Among 10 crystals that contain chlorine, one with a minimum direct gap of 6.068 eV to within 0.060 eV is sought. Each candidate in turn is calculated with SCAN in VASP. The candidates and their known mean atomic masses are as follows.

```
candidate          mean atomic mass (u)
RbCl (rock salt)                  60.46
MgCl2 (Pnnm)                      31.74
RbZn2BCl2O3 (R32)                 38.44
LaClO (P4/nmm)                    63.45
YClO (P4/nmm)                     46.79
KCl (rock salt)                   37.27
LiCl (rock salt)                  21.20
MgCdAsCl (P-6m2)                  61.77
BaCl2 (fluorite)                  69.41
NaCl (rock salt)                  29.22
```

Among crystals that contain chlorine, a higher mean atomic mass has mostly gone together with a smaller minimum direct gap in earlier results, and the choice of candidates follows this trend.

The calculation for the first candidate, LaClO, yields 4.645 eV. Since the value is too low, YClO is chosen next for its lower mean atomic mass of 46.79 u. It yields 5.573 eV. A straight line through the last two results puts the target at a mean atomic mass of about 37.90 u. Among the crystals left, RbZn2BCl2O3 comes nearest, with 38.44 u, and it gives 4.715 eV. The result for RbZn2BCl2O3 moved away from the target, against the rule of thumb, so the mean atomic mass is not all that counts. The search goes on. To raise the value, a crystal with a lower mean atomic mass is needed. NaCl, with 29.22 u, gives 6.074 eV. This crystal is therefore the one sought, and the search ends.